For TiMnP2 (P-3m1), the task is to find the share of P replaced by Se at which the lattice parameter c comes to 5.76 Å, give or take 0.01 Å. The runs were done with PBE in the unnamed plane-wave code. One thing to be aware of is that the setting cannot be varied freely. Runs are possible at 0, 5.56, 12.5 and 25 % and at no other values.

At 5.56 %, the starting point, the result is 5.79 Å. That is too high, and one run alone does not tell which way to go, so the second run is at 25 %. It gives 5.94 Å.

If the value changed linearly, the target would be reached near 1.7 %. So the next run is at 0 %, the nearest setting available, giving 5.75 Å. This result is within the tolerance, which ends the search.